# Search over biaxial strain in the (001) plane for a set band gap in CdF2 (fluorite)

The question is at what biaxial strain in the (001) plane the band gap of CdF2 (fluorite) reaches 2.77 eV, to within 0.01 eV. It is answered by calculations with PBEsol in GPAW. For reference, the available settings are 0, +0.75, +1.5 and +2.25 %, and no others.

Starting at 0 %, the result is 2.92 eV. Value too high on the first run, at the limit of the range. With only one side left to try, +0.75 % is the obvious next step. It returns 2.88 eV. On a straight line through the last two results, the target would lie at about +2.81 %. The nearest setting to hand is +2.25 %. It gives 2.77 eV. That is within the tolerance of the target, so the search stops here after three runs.